Search for the biaxial strain in the (0001) plane that brings the volume per atom of Mg4TeSeS2 (P3m1) to 26.66 Å³, within 0.06 Å³, using MACE-MPA-0 calculations in MACE. The available settings are -2, -1, 0, +1 and +2 %. No runs are possible between or beyond them.

Began at 0 % and got 26.92 Å³.

As the value is too high and stretching a crystal usually gives it more volume, the search moves to -1 %. This gives 26.63 Å³. That meets the target of 26.66 Å³ within tolerance. No further runs needed.